For ZrHfO4 (P2_1/m), I want to know at which biaxial strain in the (001) plane the strain normal to the plane equals -1.18 % to within 0.10 %. I run UPET with PET-OMat-S+D3(BJ) at a series of settings to find out. For this question I am limited to the settings -1.6, -0.8, +0.8 and +1.6 %, and I cannot place runs between them.

I started at -0.8 %, which gives 0.60 %. The value so far was too high. Since a crystal that is stretched in a plane usually gets thinner across it, I moved to +1.6 %, on the side this points to, and obtained -1.18 %. That is close enough to the target of -1.18 %, and the search ends here.